**Finding a crystal with the wanted minimum direct gap among crystals of space group Pm**

The question was which of 8 crystals of space group Pm had a minimum direct gap of 1.849 eV, within 0.060 eV. I calculated the minimum direct gap for one candidate at a time with LAK in VASP.

For each candidate, the formation energy from earlier calculations is shown in the table.

| candidate | formation energy (eV/atom) |
|---|---|
| Ti2SnPb3O9 | -2.36 |
| Al3InAs2P2 | -0.60 |
| Al3GaAs2P2 | -0.63 |
| ZnGa2SnN4 | -0.38 |
| Al3BAs2P2 | -0.40 |
| Ga2InBN4 | -0.34 |
| AlGa2BN4 | -0.86 |
| ScGa2BN4 | -0.78 |

In earlier results for crystals of space group Pm, the minimum direct gap was mostly smaller when the formation energy was higher, which I used to pick the next candidate.

1. My first pick was AlGa2BN4, with a result of 3.667 eV.
2. Since the value was too high, I went for Ga2InBN4, with a higher formation energy of -0.34 eV/atom. It came out at 1.867 eV.

The answer was Ga2InBN4, at 1.867 eV against a target of 1.849 eV, found after two runs.